We search for the biaxial strain in the (0001) plane that brings the density of Y2ScInN4 (R3m) to 6.5 g/cm³, with a tolerance of 0.1 g/cm³. Each run uses PBE in VASP 6.6.1. The choice of settings is limited to -4.5, -3, -1.5 and 0 %.

A first run at 0 % returns 6.1 g/cm³. So far the result is too low. We know that stretching a crystal usually lowers its density. This points to −3 % as the next setting, which gives 6.3 g/cm³.

The last step went the right way but not far enough. The next run, at −4.5 %, gives 6.5 g/cm³. The value is close enough to the target, so the search ends after three runs.